# Locating the pressure at which SiC (P3m1) reached the desired lattice parameter c

The question was at which pressure the lattice parameter c of SiC (P3m1) would reach 12.6109 Å, within 0.0060 Å. Calculations with PBE in Quantum ESPRESSO were used to answer it. Calculations could be performed at 0, 1.5, 3 and 4.5 GPa, and at these settings alone.

The first run, at 0 GPa, gave 12.6543 Å. So far the result had been too high. It is known that pressure usually shortens the lattice parameters. The search therefore moved to 3 GPa, and this gave 12.5963 Å. Because the target fell between the results obtained at 0 GPa and 3 GPa, the following run was made at 1.5 GPa. It gave 12.6249 Å. 1.5 GPa and 3 GPa were neighbouring settings, and the target of 12.6109 Å lay between their results, yet neither came within the tolerance. The closer was 1.5 GPa, with 12.6249 Å. A straight line between the two results reached the target at about 2.2 GPa.